We have 10 crystals with the cubic perovskite structure and want the one whose volume per atom is 34.5 Å³, give or take 1.0 Å³. Using r2SCAN in the unnamed code, we compute the volume per atom candidate by candidate. We start from the known mean atomic mass of each candidate:

<table>
<tr><th>candidate</th><th>mean atomic mass (u)</th></tr>
<tr><td>LaCoO3</td><td>49.2</td></tr>
<tr><td>AlSbO3</td><td>39.3</td></tr>
<tr><td>CsSnI3</td><td>126.5</td></tr>
<tr><td>HfGeO3</td><td>59.8</td></tr>
<tr><td>RbPbI3</td><td>134.7</td></tr>
<tr><td>KCoF3</td><td>31.0</td></tr>
<tr><td>PbTiO3</td><td>60.6</td></tr>
<tr><td>KWO3</td><td>54.2</td></tr>
<tr><td>InWO3</td><td>69.3</td></tr>
<tr><td>CsSnCl3</td><td>71.6</td></tr>
</table>

Earlier results give a guide for crystals with the cubic perovskite structure: when the mean atomic mass is higher, the volume per atom is mostly larger as well.

Starting with HfGeO3, we get 13.6 Å³.

Too low, so we move to a higher mean atomic mass and try CsSnI3 (126.5 u), which gives 48.2 Å³.

Above the target, so we choose CsSnCl3, whose mean atomic mass of 71.6 u is lower, and obtain 34.7 Å³.

So this is the crystal we wanted, and the search ends here.